## Which pressure brings Li2TaNbO6 (Fm-3m) to the wanted band gap?

Our target is a band gap of 1.967 eV for Li2TaNbO6 (Fm-3m), within 0.005 eV. We vary the pressure and calculate each setting with PBEsol in VASP. We restrict the search to 0, 2.5, 5, 7.5 and 10 GPa, since the setup allows runs at these settings only.

We start at 0 GPa and get 1.942 eV.

At the outermost setting the first run gives a value that is too low. The remaining candidates all lie on one side, and the next run, with 2.5 GPa, gives 1.969 eV. The value is close enough to 1.967 eV, so no further runs follow.